### Adjusting the pressure to set the volume per atom of SrHf2SnO6 (P4/mmm)

The aim was to find the pressure that brings the volume per atom of SrHf2SnO6 (P4/mmm) to 13.78 Å³, within a tolerance of 0.02 Å³, on the basis of PBEsol calculations carried out in GPAW. Runs can be carried out only at 0, 2, 4 and 6 GPa, with no intermediate settings.

The first run, at 6 GPa, gives 13.49 Å³.

It is known that pressure lowers the volume per atom. As the value reached so far is too low, the search moves to the side this points to, where 4 GPa gives 13.62 Å³.

According to a linear estimate from the last two runs, the target is reached at about 1.5 GPa. At 2 GPa, the closest available setting, we find 13.77 Å³.

Since this is within the tolerance, the search is complete after three runs.